The task is to locate the share of Zr replaced by Hf for which the lattice parameter a of ZrSi (Cmcm) equals 3.725 Å, with a tolerance of 0.003 Å. All runs use PBE in VASP. Runs can be carried out at 0, 12.5, 62.5, 87.5 and 100 %, and at no other settings.

The search begins at 0 %, where the result is 3.777 Å. Because the opening run at the extreme end of the range already produced a value above the target, the search could move in one direction only. At 12.5 % the result was 3.770 Å. The last two runs, joined by a straight line, point to roughly 93 %. Since 87.5 % is the nearest setting available, it is calculated next and gives 3.726 Å. That value is acceptable, and the search is complete.